Which of 12 crystals of two elements comes to a volume per atom of 19.1 Å³, within 0.9 Å³, was determined through successive PBE calculations in VASP 6.6.1, one candidate per run. The candidates are listed below together with their known mean atomic masses.

| candidate | mean atomic mass (u) |
|---|---|
| GaSb3 (P3m1) | 108.8 |
| Be2N (antifluorite) | 10.7 |
| AuB6 (Im-3m) | 37.4 |
| Li2O (I4/mmm) | 10.0 |
| MoH6 (P-3m1) | 14.6 |
| AlNi2 (P-6m2) | 48.1 |
| PtAs (P4/mmm) | 135.0 |
| Sc3Ge5 (Im-3m) | 62.3 |
| CuI (zinc blende) | 95.2 |
| Cd2Te (R-3m) | 117.5 |
| Si4Cl (Pm-3m) | 29.6 |
| CaH8 (Cmm2) | 5.3 |

Among crystals of two elements, a higher mean atomic mass has in earlier results mostly gone with a larger volume per atom, which served as a guide in choosing the next candidate. A calculation for Cd2Te, the first candidate, yields 29.5 Å³. This is too high, so a crystal with a lower mean atomic mass is taken next: Sc3Ge5, with a mean atomic mass of 62.3 u. It gives 19.0 Å³. This crystal is therefore the one that was sought, and the search ended there.